## Finding the biaxial strain in the (001) plane at which ZrHfTi2O8 (C222) reaches a target mean nearest-neighbour distance

At what biaxial strain in the (001) plane does ZrHfTi2O8 (C222) reach a mean nearest-neighbour distance of 1.981 Å, within 0.001 Å? Calculations with PBEsol+U in the unnamed code can answer that, as follows. Only the following settings can be run: -1.5, -0.75, 0, +0.75 and +1.5 %.

I started at -1.5 %, which gives 1.977 Å. So far the result is too low, and because stretching a crystal usually moves its atoms apart, the search moves to -0.75 %. That run gives 1.981 Å. This result is close enough to 1.981 Å, and the search ends after two runs.